Picking a crystal from crystals that contain calcium to match a set density

Here I look among 15 crystals that contain calcium for one with a density of 7.1 g/cm³ within 0.1 g/cm³, calculating each candidate in turn with SevenNet-0 in SevenNet. I use the known mean atomic mass of the candidates, given in the following table.

```
candidate       structure  mean atomic mass (u)
CaSb2O6             Fm-3m                  42.2
Ba2Ca2Li3MgZn4         Pm                  55.1
CaAuAs           P6_3/mmc                 104.0
CaHgAs           P6_3/mmc                 105.2
BaCaO2              P-6m2                  52.4
CaCd2As2            P-3m1                  82.9
CaCdO2             P4/mmm                  46.1
RbCaCO3F            P-6m2                  29.2
SrCaInPd2              Cc                  91.1
CaFe2As2           I4/mmm                  60.3
Ca3CdCu2O6           P2/m                  38.0
Ca2NbBiO6          P4/mmm                  47.8
CaZrO2F2              R3m                  33.5
BaCaTi2O6            P4mm                  36.9
CaV2PbO6           P4/mmm                  44.5
```

I choose using a trend from earlier results for crystals that contain calcium: where the mean atomic mass is higher, the density is mostly higher as well. The first candidate is CaSb2O6. Its density is 5.2 g/cm³. To bring the value up I need a higher mean atomic mass, so I calculate CaCd2As2 (82.9 u) and find 5.5 g/cm³. The result is below the target. Next I try CaHgAs, whose mean atomic mass is higher (105.2 u), and obtain 7.1 g/cm³. The result for CaHgAs, 7.1 g/cm³, reaches the target of 7.1 g/cm³ after three runs in total.